**Finding the pressure that gives PbAs2O6 (P-31m) its target lattice parameter a**

This memo tracks a search: for PbAs2O6 (P-31m), what pressure brings the lattice parameter a to 4.8990 Å within 0.0040 Å? Each run uses PBE in CP2K 2026.2. For this study, runs are limited to 0, 2.5, 5, 7.5 and 10 GPa, with nothing in between.

The first run, at 0 GPa, gives 4.9772 Å.

So far the result is too high. We know that pressure usually shortens the lattice parameters, so that points to 2.5 GPa as the next setting. It gives 4.9537 Å.

The straight line through the two most recent runs hits the target around 8.3 GPa. At 7.5 GPa, the nearest available setting, we get 4.9153 Å.

A linear estimate from the last two points puts the target near 9.6 GPa, so we run the closest setting, 10 GPa, and get 4.8989 Å.

That result is within the tolerance, which wraps up the search after four runs.